**Search over volume per atom for a given pressure of Ca2C (antifluorite)**

This search determines the volume per atom that gives Ca2C (antifluorite) a pressure of 1.6 GPa within 0.4 GPa. Each run is an r2SCAN calculation in the unnamed plane-wave code. The available settings are limited to 19.19, 19.803, 20.415, 21.028 and 21.64 Å³.

The search begins at 21.028 Å³, which gives −1.6 GPa.

So far the result is too low. It is known that a smaller volume means a higher pressure. This points to 19.803 Å³ as the next setting, and it gives 1.8 GPa.

The result lies close enough to the target of 1.6 GPa, so no further run is needed.